**Selection of crystals that contain boron by band gap**

Which of 13 crystals that contain boron has a band gap of 0.415 eV, within 0.100 eV? The band gap is calculated for one candidate at a time with r2SCAN in GPAW.

The table lists the known mean atomic mass of every candidate.

| candidate | structure | mean atomic mass (u) |
|---|---|---|
| CrB4 | Pnnm | 19 |
| In5BN6 | R3 | 56 |
| AlInB2N4 | Cm | 27 |
| PtB | P6_3/mmc | 103 |
| Na3BSe3 | C2/c | 45 |
| Sc2Al3B3N8 | Pm | 20 |
| AlBAsN | R3m | 32 |
| AlB3Sb4 | Amm2 | 68 |
| Al3BP2N2 | P-4m2 | 23 |
| B6O | R-3m | 12 |
| BBr3 | P6_3/m | 63 |
| Al5BAs6 | P3m1 | 50 |
| AlB2N3 | Cmc2_1 | 15 |

Earlier results for crystals that contain boron show that those with a higher mean atomic mass mostly have a smaller band gap, which guides the choice of candidates.

The first calculation, of AlBAsN, yields 0.607 eV. The value is too high. Na3BSe3 is calculated next, because its mean atomic mass of 45 u is higher. The result is 2.446 eV. Contrary to the rule of thumb, Na3BSe3 departs further from the target, showing that mean atomic mass does not decide alone. To lower the result, BBr3, with a higher mean atomic mass of 63 u, is calculated next: 0.261 eV. To raise the result, In5BN6, with a lower mean atomic mass of 56 u, is calculated next: 0.423 eV. It is thus the crystal sought, found after four runs.